# ZnSnO3 (R-3) and share of Sn replaced by Ta: a step-by-step search for a wanted lattice parameter a

Our question is at what share of Sn replaced by Ta the lattice parameter a of ZnSnO3 (R-3) reaches 5.3374 Å, allowing a tolerance of 0.0020 Å. To answer it, we run calculations with r2SCAN in the unnamed plane-wave code. Only 0, 7.14, 12.5 and 25 % are available as settings for the runs, and any answer must be chosen from among them.

Our first calculation, at 7.14 %, yields 5.3098 Å. So far the result is too low. With only one point we do not know which way the setting should move, so a second run at 0 % follows, giving 5.2994 Å. A straight line through the last two runs reaches the target at about 26.1 %. The nearest setting available is 25 %, and it gives 5.3362 Å. The result lies within the tolerance, which means the search is finished. Reaching 5.3374 Å took three runs.